Band gap among crystals of space group R3

Goal: a band gap of 1.74 eV, within 0.10 eV. Candidates: 10 crystals of space group R3. Method: LDA (VWN) in FLEUR, one candidate per run. The crystal structures were relaxed beforehand with a different method, PBE. For every candidate, the mean atomic mass is already available:

| candidate | mean atomic mass (u) |
|---|---|
| Mg2TiSiO6 | 22.1 |
| Al3GaS6 | 34.3 |
| Co3PtSi4 | 60.5 |
| Al4Ni3Pt | 59.9 |
| In4Ni3Pt | 103.8 |
| Cu6Hg3As4S12 | 66.7 |
| Li2HfMoO6 | 38.4 |
| Ni4Si3Ge | 49.0 |
| Ga4Ni3Pt | 81.3 |
| TiAg2WO6 | 54.3 |

Among crystals of space group R3, earlier results link mean atomic mass and band gap. A higher mean atomic mass mostly means a smaller band gap. We pick candidates on that basis.

Start with In4Ni3Pt. The result is 0.00 eV. The value is too low. A lower mean atomic mass should help, so we try Cu6Hg3As4S12 (66.7 u). It gives 0.15 eV. The result is below the target. We pick a crystal with a lower mean atomic mass. This is Al3GaS6, at 34.3 u. It gives 1.69 eV. This crystal fits. The search stops here.